### Crystals of space group P-3m1 that contain oxygen: selection by lattice parameter a

Goal: among 9 crystals of space group P-3m1 that contain oxygen, find one with a lattice parameter a of 3.2947 Å, within 0.0100 Å. Lattice parameter a is calculated one candidate at a time with rVV10 in VASP 6.6.1. Candidates with their known mean atomic mass:

```
candidate	mean atomic mass (u)
In2Ge2O5	50.5
NiH2O2	18.5
FeH2O2	18.0
GeSnO4	42.6
Lu2Ge2O5	63.9
Y2Ge2O5	44.8
Sc2Ge2O5	35.0
Ga2Ge2O5	40.5
MgH2O2	11.7
```

The choice follows a trend seen before in crystals of space group P-3m1 that contain oxygen. A higher mean atomic mass there mostly means a larger lattice parameter a.

Y2Ge2O5 is run first and gives 3.5008 Å. The result is above target, so NiH2O2, with a lower mean atomic mass of 18.5 u, is next. It gives 3.1780 Å. Result too low. Next candidate Sc2Ge2O5, mean atomic mass 35.0 u, higher than before. Result 3.2890 Å. This crystal meets the target within tolerance. The search stops here.